## How to search crystals that contain germanium for a target minimum direct gap

We have 9 crystals that contain germanium, and we want to find one with a minimum direct gap of 0.653 eV, within 0.090 eV. The minimum direct gap is calculated with LDA in SIESTA, one candidate at a time. The atomic positions and cell shapes come from an earlier relaxation with PBEsol.

For each candidate, the mean atomic mass is already available. The table below lists it.

```json
[
  {"candidate": "Si3GeSn2", "structure": "Imm2", "mean atomic mass (u)": 65.7},
  {"candidate": "TiSi2Ge3N8", "structure": "Pm", "mean atomic mass (u)": 31.0},
  {"candidate": "Si2GeSnO8", "structure": "Cmm2", "mean atomic mass (u)": 31.3},
  {"candidate": "Si3Ge", "structure": "P3m1", "mean atomic mass (u)": 39.2},
  {"candidate": "Ti3GeO8", "structure": "P312", "mean atomic mass (u)": 28.7},
  {"candidate": "MgGeO3", "structure": "C2/c", "mean atomic mass (u)": 29.0},
  {"candidate": "GeSe", "structure": "R3m", "mean atomic mass (u)": 75.8},
  {"candidate": "Si7Ge", "structure": "P3m1", "mean atomic mass (u)": 33.7},
  {"candidate": "SiGe", "structure": "P6_3mc", "mean atomic mass (u)": 50.4}
]
```

Let us use what is already known about crystals that contain germanium. For these crystals, earlier results show that a higher mean atomic mass mostly comes with a smaller minimum direct gap, and this helps us decide which candidate to try.

The first candidate is Si3GeSn2. Its minimum direct gap comes out as 0.211 eV. Too low, so next comes SiGe with a lower mean atomic mass of 50.4 u, giving 0.235 eV. Too low. So the next pick has a lower mean atomic mass. Si7Ge, with 33.7 u, gives 0.790 eV. A straight line through the last two results puts the target at a mean atomic mass of about 37.8 u. Of the candidates left, Si3Ge comes nearest, with 39.2 u, and it gives 0.620 eV. That is within the tolerance, which means we have found the crystal we wanted.